# Finding the biaxial strain in the (001) plane that sets the density of NiSi2 (fluorite)

Which biaxial strain in the (001) plane gives NiSi2 (fluorite) a density of 4.99 g/cm³, within 0.01 g/cm³? Runs with LDA in SIESTA are used to find it. Runs are available only at -1.2, 0, +1.2 and +2.4 %.

Starting at 0 %, the calculation gives 4.95 g/cm³.

The last result was too low. The next setting was chosen on the side indicated by a known effect. That effect is that stretching a crystal usually lowers its density. With -1.2 %, the value is 4.99 g/cm³. This meets the target. At -1.2 %, the value is 4.99 g/cm³.